Matching a target volume per atom within a set of crystals that contain carbon

In this example we have 8 crystals that contain carbon and want to find one whose volume per atom is 16.44 Å³, within 0.20 Å³. The volume per atom is calculated for one candidate at a time, using HSE12s in the unnamed plane-wave code. Before calculating anything, we collect the known mean atomic mass of every candidate in a table.

```
candidate           mean atomic mass (u)
Si4Ge3C (P-43m)                    42.78
SiC (zinc blende)                  20.05
ScIn3C3 (P6_3/mmc)                 60.78
ScTl3C3 (P6_3/mmc)                 99.16
ScGa3C3 (P6_3/mmc)                 41.45
Si2GeC (P-4m2)                     35.20
ScAl3C3 (P6_3/mmc)                 23.13
Si4GeC3 (P-43m)                    27.63
```

Earlier results for crystals that contain carbon show that those with a higher mean atomic mass mostly have a larger volume per atom as well, and we can use this to guide our choice. A first calculation for Si4GeC3 gives 12.53 Å³. This is too low, so we next try a crystal with a higher mean atomic mass: ScIn3C3, whose mean atomic mass is 60.78 u. It gives 15.24 Å³. That falls short of the target, so we move to a higher mean atomic mass and calculate ScTl3C3 (99.16 u). The result is 16.54 Å³. So this is the crystal we were looking for, with a result close enough to 16.44 Å³. The search took three runs.